## Picking one of the crystals of space group R-3m by its maximum zone-centre phonon frequency without LO shift

We want to find, among 12 crystals of space group R-3m, one with a maximum zone-centre phonon frequency without LO shift of 581.58 cm⁻¹, give or take 20.00 cm⁻¹. I calculate the maximum zone-centre phonon frequency without LO shift with PET-OMat-S in UPET for one candidate after the other. Earlier calculations give the bulk modulus for every candidate, as follows:

```
candidate   bulk modulus (GPa)
Li6ZnAg                  23.87
Li4InAuPb2               38.86
TiAlC2                  209.18
Cu6AsP3                  96.18
BaHfAs2                  64.86
LiAsSe2                  43.13
Al4Te3                   44.40
TiRuSi4                 131.46
Sc2CN                   177.75
AuIrSe2                  92.30
CaPbTe2                  36.90
CoNiSi2Ge2              140.05
```

For crystals of space group R-3m, earlier results suggest that the bulk modulus and the maximum zone-centre phonon frequency without LO shift mostly rise together: a higher bulk modulus tends to mean a higher maximum zone-centre phonon frequency without LO shift. I chose the candidates with this in mind.

First came Cu6AsP3. Its maximum zone-centre phonon frequency without LO shift came out at 342.01 cm⁻¹.

The value is too low, so the next choice was Sc2CN, whose bulk modulus is higher at 177.75 GPa. It came out at 582.73 cm⁻¹.

That matches the target of 581.58 cm⁻¹ within the tolerance, so this is the crystal I was looking for. It took two runs to find it.